At what strain along [0001] under uniaxial stress does the minimum direct gap of Cd5Te2SeS2 (R3m) come to 0.45 eV, within 0.01 eV? The runs below, done with r2SCAN in the unnamed plane-wave code, answer this. I should say that runs are possible at -2.25, -1.5, -0.75 and 0 % and at nothing in between.

At −1.5 %, the first calculation gave 0.51 eV.

This is above the target, but a single run doesn't show which way to move. A second run at 0 % gave 0.45 eV.

This result is close enough to 0.45 eV, so no further runs are needed. The search took two runs in total.